The question here is at which biaxial strain in the (001) plane the mean nearest-neighbour distance of Co3NiSi8 (C2/m) comes within 0.0008 Å of 2.3083 Å. I answered it with PBE calculations in CP2K 2026.2. Calculations are possible at -1, -0.5, 0, +0.5 and +1 % only, and at no other setting.

My first run was at 0 %, and the result is 2.3129 Å. The current value is too high. From physics, stretching a crystal usually moves its atoms apart. The next setting is therefore -1 %, and there the value is 2.3034 Å. Taking the last two runs and joining them by a straight line gives about -0.48 % for the target. Running -0.5 %, the closest available, gives 2.3081 Å. This is within the tolerance, so I ended the search here.